### A hunt through crystals of space group P4/nmm for a given density

The task: find, among 12 crystals of space group P4/nmm, a crystal whose density comes within 0.2 g/cm³ of 7.6 g/cm³. VASP 6.6.1 computes one candidate after the other with LDA.

The following table gives the known mean atomic mass of each candidate.

| candidate | mean atomic mass (u) |
|---|---|
| Fe2As | 62.20 |
| ZrAgGe2 | 86.09 |
| TiCo | 53.40 |
| KMgSb | 61.72 |
| NaCdSi | 54.49 |
| BaLiTeF | 72.72 |
| As2Se2O | 64.76 |
| NdZnSbO | 86.84 |
| PrZnSbO | 86.01 |
| CuBiSO | 80.15 |
| BaCdAsF | 85.92 |
| SrClF | 47.36 |

Among crystals of space group P4/nmm, a higher mean atomic mass mostly goes with a higher density, according to earlier results. The search uses this to pick its next candidate.

1. First up is TiCo, yielding 7.0 g/cm³.
2. Too low. We turn to KMgSb, whose mean atomic mass is higher at 61.72 u, and obtain 3.4 g/cm³.
3. The value for KMgSb moves the wrong way. Other factors besides the mean atomic mass are at work, so we keep searching. To raise the value, we try NdZnSbO, with a mean atomic mass of 86.84 u, which is higher. It returns 7.5 g/cm³.

That matches the target of 7.6 g/cm³, and the search ends after three runs.